Suppose we need the in-plane stress of PtSnTe2S2 (P2/m) to be 0.571 GPa, to within 0.100 GPa. At which biaxial strain in the (001) plane does that happen? Calculations with PET-OMAD-S in UPET can tell us. In this tutorial, the only settings we can run are -1.5, -0.75, +0.75 and +1.5 %.

Our first try is at −1.5 %, and it gives −1.427 GPa.
So far the value is too low. Since more stretching needs more tensile stress, the next setting should lie on the side this points to, so we try −0.75 %. It gives −0.721 GPa.
From the last two runs, a linear estimate puts the target at roughly +0.62 %. We take +0.75 %, the nearest available setting, and obtain 0.549 GPa.
Since this lies within the tolerance, no further runs are needed.